I looked for an effective electron mass of 0.19 mₑ, within 0.01 mₑ, among 11 crystals that contain magnesium. Each candidate was calculated in turn, using PBEsol in VASP.

From earlier calculations, the candidates have the following band gaps.

| candidate | band gap (eV) |
|---|---|
| MgGeO3 (C2/c) | 2.59 |
| NaMgHBr2 (P2/m) | 3.50 |
| Mg2Cd2TeSe3 (P3m1) | 0.89 |
| Mg2TiO4 (I-42d) | 4.28 |
| Mg2CdHg3Te6 (C2) | 0.35 |
| MgZnCd2Te2S2 (P1) | 1.20 |
| MgCd3S4 (P-4m2) | 1.45 |
| Mg4ZrGeO8 (I-4) | 3.13 |
| MgZnAl4Se8 (F-43m) | 1.60 |
| Mg2Al3InO8 (R-3m) | 3.47 |
| Mg3MnO4 (Pm-3m) | 1.11 |

Earlier results for crystals that contain magnesium show that those with a larger band gap mostly have a larger effective electron mass. I used that to pick the next candidate. The first run was for Mg4ZrGeO8. It gave an effective electron mass of 0.39 mₑ. The value was too high, so the next candidate needed a smaller band gap. MgCd3S4 has 1.45 eV. Its result was 0.16 mₑ. The last two results, on a straight line, call for a band gap near 1.67 eV. Among the remaining crystals, MgZnAl4Se8 is closest with 1.60 eV. Its result was 0.19 mₑ. This one fits, so I stopped here.